Using LDA in SIESTA, the minimum direct gap is calculated candidate by candidate until one of the 14 crystals of three elements comes within 0.080 eV of 0.815 eV.

Earlier calculations give the formation energy for every candidate, as listed here.

```
candidate  structure  formation energy (eV/atom)
CdTiO3          Pnma                     -2.7075
KMgBi         P4/nmm                     -0.5659
ScAgO2          R-3m                     -2.6372
Mo4SeS7           Pm                     -1.1975
Al2InN3         C2/m                     -1.0831
Mg5Se4S         Immm                     -1.4108
Al4As3P         Amm2                     -0.5196
MgCd2F6        P-3m1                     -2.9181
NaSnP         P6_3mc                     -0.3129
Ca2SnO4         Pbam                     -2.9228
BeCd2Se3        P3m1                     -0.4521
PtSnS4         P-3m1                     -0.6435
Mg6TeSe5          R3                     -1.1841
WMoTe4          Pmmn                     -0.1096
```

Guided by earlier results for crystals of three elements, the search assumes that a higher formation energy mostly means a smaller minimum direct gap. First in line is PtSnS4, with a minimum direct gap of 1.036 eV. Too high. The search turns to NaSnP, whose formation energy of -0.3129 eV/atom is higher, and finds 1.121 eV. The result for NaSnP moved away from the target, against the rule of thumb, so formation energy is not all that counts. The search goes on. Since the value is above the target, a candidate with a higher formation energy is chosen: WMoTe4, at -0.1096 eV/atom. Its result is 0.798 eV. This is the crystal that was looked for, so the search ends here.